Search among crystals that contain sodium for a target exciton binding energy

Our aim was to identify, among 9 crystals that contain sodium, a crystal with an exciton binding energy of 1.7 eV to within 0.1 eV. Each candidate's exciton binding energy was calculated in turn with G0W0+BSE in VASP 6.6.1. Structural relaxation had already been carried out with HSE06 before these values were calculated. The table below lists the refractive index at 589 nm with excitons of the candidates, taken from calculations carried out earlier.

| candidate | refractive index at 589 nm, with excitons |
|---|---|
| NaLiCO3 (P6_3/mmc) | 1.5 |
| Na3LiC2O6 (P-6m2) | 1.5 |
| NaNbO3 (cubic perovskite) | 2.4 |
| NaTaO3 (R3c) | 2.4 |
| Na2BH4ClO4 (P4/nmm) | 1.6 |
| NaLi3C2O6 (P-3m1) | 1.6 |
| Na4InBH8Cl2O8 (P-4m2) | 1.6 |
| Na2InH4BrO4 (P4/nmm) | 1.7 |
| Na2InH4ClO4 (P4/nmm) | 1.6 |

For crystals that contain sodium, previous results indicate that the exciton binding energy tends to be smaller where the refractive index at 589 nm with excitons is higher, and the choice of the next candidate followed this trend.

1. A first calculation, for Na2BH4ClO4, yielded an exciton binding energy of 1.2 eV.
2. The result was too low. We therefore chose a candidate with a lower refractive index at 589 nm with excitons, NaLiCO3 with 1.5, and obtained 1.7 eV.

This is the crystal that was sought, so the search ended here after two runs.